Calculations with PET-OMat-S in UPET are used to find the biaxial strain in the (001) plane at which YHfC4 (Pmmm) has a mean nearest-neighbour distance of 1.902 Å, to within 0.001 Å. No settings other than -1, -0.5, 0, +0.5 and +1 % were considered in the runs.

The search is started at 0 %, which gives 1.900 Å. It is known that stretching a crystal usually moves its atoms apart. As the current value is too low, +1 % is run next and gives 1.905 Å.

A straight line through the last two runs reaches the target at about +0.40 %. The nearest available setting, +0.5 %, gives 1.902 Å. The target is thus met within the tolerance after three runs.